For La2Ti2O7 (Fd-3m), we look for the strain along [110] under uniaxial stress giving a density of 5.759 g/cm³, accepting results within 0.004 g/cm³. The calculations use PET-OMAD-S in UPET 0.3.1. Only the settings -3, -1.5, 0, +1.5 and +3 % are available for runs in this workflow.

We start at 0 %, which gives 5.738 g/cm³. Because stretching a crystal usually lowers its density and the current value is too low, the workflow selects −3 % as the next setting. It returns 5.771 g/cm³. A straight line through the last two runs reaches the target at about −1.9 %. The nearest available setting is −1.5 %, which gives 5.760 g/cm³. With this value inside the tolerance, the workflow finishes.